# Determination of the shear strain between [001] and [110] required for a target minimum direct gap in Li2O (antifluorite)

The shear strain between [001] and [110] at which the minimum direct gap of Li2O (antifluorite) reaches 5.32 eV, within 0.01 eV, was determined from optB88-vdW calculations performed with CP2K 2026.2. Only the settings 0, +2.25, +4.5 and +6.75 % could be sampled in the calculations.

A value of 5.40 eV resulted from the initial run at 0 %.
The first run sat at the edge of the available settings and exceeded the target. The search therefore moved inward to +2.25 %, where the result was 5.37 eV.
From a straight line through the two most recent points, the target is expected at about +6.0 %. The run at +6.75 %, the nearest available setting, yielded 5.26 eV.
The target is reached at about +4.3 % according to a straight line through the last two results. At +4.5 %, the closest available setting, 5.32 eV was found.
The target of 5.32 eV is thus met within the tolerance, and the search was concluded after four runs.